Our goal is a minimum direct gap of 5.6 eV, within 0.2 eV, among 11 crystals of two elements. We compute the minimum direct gap of one candidate after another with PBEsol in GPAW with local orbitals. r2SCAN supplies the relaxed structures on which these calculations rest. Our starting point is the mean atomic mass of each candidate, listed below.

```
candidate    structure  mean atomic mass (u)
SiGe       zinc blende                    50
TiO2              Pbca                    27
CuP2            P2_1/c                    42
CdS           wurtzite                    72
SiSn       zinc blende                    73
SiO2              Pbca                    20
GeO2              Pbca                    35
SiSn          wurtzite                    73
CdS             P6_3mc                    72
Cu2O             Pn-3m                    48
SiO2            C222_1                    20
```

Among crystals of two elements, a higher mean atomic mass mostly goes with a smaller minimum direct gap, according to earlier results. This guides our next pick.

1. Our first choice, TiO2, yields 2.2 eV.
2. We need a higher value, so we choose SiO2 (Pbca), with a lower mean atomic mass of 20 u. Its result is 5.7 eV.

This is the crystal we are looking for, so the search stops here.